### Searching among crystals that contain carbon for a wanted shear modulus

Using PET-MAD-S 1.6 in UPET 0.3.1, we calculate the shear modulus of 17 crystals that contain carbon one by one until a value of 97 GPa, within 5 GPa, turns up.

The candidates and their formation energy, as found in earlier calculations, are these:

```
candidate   structure  formation energy (eV/atom)
MgGeCS           Pmm2                     −0.1567
Hf5SnC6         P-62m                     −0.5431
Zr3Nb3C2N4       P4mm                     −1.3950
SnPb2C3          Imm2                      1.1971
Ta2VCN2          P3m1                     −1.0478
LaAl3C3      P6_3/mmc                     −0.3099
MgTi4InC2       P-6m2                     −0.7080
ZrSiC2         Pmc2_1                     −0.2191
Si8GeSn6C          Cm                      0.3056
ZrHfMo2C4        C2/m                     −0.5452
Nb4CN2         I4/mmm                     −0.9898
Ta2C        CdI2 type                     −0.7180
SnC            P6_3mc                      0.7300
HfC         rock salt                     −1.1229
Ta5NbC3            Cm                     −0.7072
Ti2NbMoC4        P2/m                     −0.7194
Si7Ge3Sn3C         Cm                      0.1960
```

We choose candidates with one rule in mind: in earlier results for crystals that contain carbon, those with a higher formation energy mostly had a lower shear modulus.

We start with ZrSiC2. Its shear modulus comes out as 55 GPa.

That's too low, so next is a crystal with a lower formation energy: Ta2C, at −0.7180 eV/atom. It gives 124 GPa.

Following a straight line through the last two points, we look for a formation energy near −0.5228 eV/atom. That leads to Hf5SnC6 (−0.5431 eV/atom), with a result of 100 GPa.

This is the crystal we were looking for, so the search ends here.